**Finding a target density of states near the Fermi level among crystals of space group P4/mbm**

Which of 14 crystals of space group P4/mbm has a density of states near the Fermi level of 0.32 states/eV per atom, within 0.03 states/eV per atom? We calculate the density of states near the Fermi level for one candidate at a time with PBE in VASP 6.6.1. From earlier calculations, the volume per atom of every candidate is already known:

```
candidate  volume per atom (Å³)
LiSc2Ga2                   19.5
Zn3Ge2                     18.4
Sc2Au2Sn                   20.8
La2MgCu2                   24.9
Nb3B2                      12.7
SrNbO3                     13.3
Ta3Ga2                     16.8
La2InCu2                   24.6
Sc2InNi2                   17.3
Hf2Ni2Sn                   17.0
GdB2C2                     10.6
Zr3Ga2                     20.1
La2InNi2                   22.8
Gd2AgGe2                   22.5
```

The choice follows a trend in earlier results for crystals of space group P4/mbm: where the volume per atom is larger, the density of states near the Fermi level is mostly higher as well. We start with La2InCu2, which gives 0.78 states/eV per atom. To bring the result down toward the target, we choose a smaller volume per atom: Sc2InNi2 with 17.3 Å³, giving 0.63 states/eV per atom. Too high, so we turn to Nb3B2, whose volume per atom of 12.7 Å³ is smaller. It gives 0.29 states/eV per atom. This meets the target of 0.32 states/eV per atom, and the search stops after three runs.